For Na2H2SeO (Pm), the question is which pressure brings the band gap to 2.353 eV, within 0.005 eV. Runs with PBE+D3(BJ) in VASP settle it. The crystal structures had been relaxed beforehand with another method, LDA. Calculations are available only at the following settings: 0, 4, 8 and 12 GPa.

Starting at 0 GPa, we find 2.397 eV. The first run used a setting at one end of the available range, and its value came out too high. Only the settings on one side of it therefore remain, and the next is 4 GPa, which gives 2.363 eV.

We moved the right way, though not far enough, and so continue to 12 GPa, which yields 2.239 eV. With the target between the values at 4 GPa and 12 GPa, the next step is 8 GPa, lying between these two. It yields 2.336 eV. Here the search finds no suitable setting. The target of 2.353 eV falls between the results for 4 GPa and 8 GPa, yet both miss it by more than the tolerance. The best available choice is 4 GPa, with 2.363 eV. Linear interpolation between the two results suggests the target would be met at about 5.5 GPa.

The following table summarizes the runs just described, listed in the order in which they were made.

```
pressure (GPa),band gap (eV)
0,2.397
4,2.363
12,2.239
8,2.336
```